Among 12 crystals of space group Fd-3m, the one with a formation energy of −2.1113 eV/atom, within 0.0500 eV/atom, was sought by calculating one candidate after another with LDA in SIESTA.

For every candidate, the table below gives the mean atomic mass, which was known beforehand.

```
candidate  mean atomic mass (u)
TiW                      115.85
Ti2C                      35.91
WMo                      139.90
LiCd                      59.67
Co3S4                     43.58
Cu3S4                     45.55
PdPt                     150.75
LiIn                      60.88
Co3O4                     34.40
Ni3S4                     43.47
SnS2                      60.94
ScAlN2                    24.99
```

For crystals of space group Fd-3m, previous results indicate that the formation energy is mostly higher when the mean atomic mass is higher, and the search made use of this. The first candidate is PdPt, whose formation energy comes out as −0.0341 eV/atom. The value is too high, which points to a crystal with a lower mean atomic mass, and Co3O4, whose mean atomic mass is 34.40 u, yields −1.3687 eV/atom. Since the result lies above the target, the next candidate has a lower mean atomic mass. It is ScAlN2, at 24.99 u, and it gives −2.1356 eV/atom. After three runs, ScAlN2 is found to meet the target of −2.1113 eV/atom, with −2.1356 eV/atom.